### Finding the biaxial strain in the (100) plane at which Al3InSb4 (Pmm2) reaches a set density

I search for the biaxial strain in the (100) plane that gives Al3InSb4 (Pmm2) a density of 4.52 g/cm³ (tolerance 0.01 g/cm³), calculating with PBE in VASP. I can only run the calculations at -2.25, -1.5, -0.75 and 0 %.

Starting point: 0 %, giving 4.48 g/cm³. The value so far is too low. Since stretching a crystal usually lowers its density, I moved to -1.5 %, which gives 4.57 g/cm³. Drawing a straight line through the last two results, I expect the target near -0.67 %. I run the closest setting, -0.75 %, and get 4.52 g/cm³. That is inside the tolerance, and I need no further runs.